Which thickness of a film with (110) faces gives Au (bcc) the work function we want

At what thickness of a film with (110) faces does the work function of Au (bcc) come to 5.052 eV (within 0.010 eV)? To find out, we ran PBE+D3(BJ) calculations in VASP 6.6.1. We relaxed the structures with PBEsol first and then ran the calculations on them. The available settings are 4.6, 6.9, 9.2 and 11.5 Å, and no others can be run.

Starting at 6.9 Å, we get 5.164 eV. That is too high, and from one run we cannot tell which way to go, so the second run is at 4.6 Å. It gives 5.327 eV. Since that went the wrong way, the next run is at 9.2 Å, on the opposite side. It gives 5.077 eV. The step helped but did not get us there, so we push on to 11.5 Å, which gives 5.046 eV. With that, the result is inside the tolerance and no further runs are needed.

For reference, this is the full list of runs, oldest first:

```
thickness (Å)  work function (eV)
6.9                         5.164
4.6                         5.327
9.2                         5.077
11.5                        5.046
```